**Crystals of space group P6_3/mmc with a specified volume per atom**

The task is to find, among 14 crystals of space group P6_3/mmc, one with a volume per atom within 1.00 Å³ of 17.49 Å³. Each candidate requires a separate r2SCAN calculation in GPAW.

For every candidate the mean atomic mass is available in advance:

```
candidate  mean atomic mass (u)
Li2S                         15
MgAg2Pb                     112
CaAgAs                       74
CaH2                         14
InI                         121
K3Bi                         82
CaTe                         84
GaMo2C                       68
TiP                          39
NiSb                         90
MgB                          18
TiGe                         60
ReB2                         69
NaNbS2                       45
```

The choice is guided by earlier results for crystals of space group P6_3/mmc, in which a higher mean atomic mass was mostly accompanied by a larger volume per atom.

The first run, on CaAgAs, yields 22.40 Å³.

The result exceeds the target. The next candidate has a lower mean atomic mass: TiGe (60 u), giving 21.33 Å³.

The value is above the target, which calls for a lower mean atomic mass. NaNbS2, at 45 u, gives 17.87 Å³.

This is the crystal sought. The search is complete after three runs.